Calculations with PET-OMat-S in UPET are used to identify the biaxial strain in the (0001) plane that brings the volume per atom of Ga3InSb4 (P3m1) to 31.0 Å³, within 0.1 Å³. Calculations can be performed only at the following settings: -3, -1.5, 0, +1.5 and +3 %.

An initial calculation at +1.5 % yields 32.4 Å³.

It is known that stretching a crystal usually gives it more volume. As the value at this stage is too high, the search proceeds to 0 %, which gives 31.7 Å³.

A straight line through the last two runs reaches the target at about −1.5 %. The nearest available setting is −1.5 %, which gives 31.0 Å³.

This agrees with the target within the tolerance, so no further calculation is required.

The table that follows lists each run in the order in which it was made.

```
strain (%)  volume per atom (Å³)
1.5                         32.4
0                           31.7
−1.5                        31.0
```